This page records a search for the thickness of a film with (001) faces at which the ionisation energy of Ag2SeO4 (Fddd) comes to 8.00 eV, with a tolerance of 0.03 eV. All runs use HISS in the unnamed code. The geometries used here come from an earlier relaxation with HSE06. Any answer must be taken from the settings that can actually be run, which are 6.3, 9.4, 12.5 and 15.7 Å.

The first run, at 9.4 Å, gives 8.11 eV. That is too high, and a single run does not show which way to go, so a second run is made at 12.5 Å. It gives 8.08 eV. The result moved towards the target without reaching it, so 15.7 Å, further along, is next. It yields 7.99 eV. This meets the target of 8.00 eV within the tolerance, so no further runs are needed.